### Search over biaxial strain in the (0001) plane for the target in-plane stress of Sb2S3 (R-3m)

The question is which biaxial strain in the (0001) plane gives Sb2S3 (R-3m) an in-plane stress of 2.600 GPa, within 0.300 GPa. It was answered by calculations with PBE+D3(BJ) in VASP. Calculations are available only at the following settings: -2.4, -1.2, +1.2 and +2.4 %.

At +1.2 %, the starting point, the result is 1.263 GPa.

The value so far is too low. Since more stretching needs more tensile stress, the next setting to try is +2.4 %, which gives 2.438 GPa. That is close enough to the target of 2.600 GPa, and the search ends.